**Tuning the lattice parameter c of Cu2SeS (P3m1) by pressure**

We want the pressure at which Cu2SeS (P3m1) has a lattice parameter c of 16.46 Å, to within 0.05 Å. The runs below use PBE in VASP 6.6.1. For this question, the choice is limited to 0, 5, 10, 15 and 20 GPa, since those are the only settings at which runs are possible.

At 0 GPa, the result is 17.11 Å. At this point the result is too high. It is known that pressure usually shortens the lattice parameters. Following that, the next run uses 10 GPa, and the value there is 16.49 Å. This is acceptably close to the target of 16.46 Å, so the search is complete.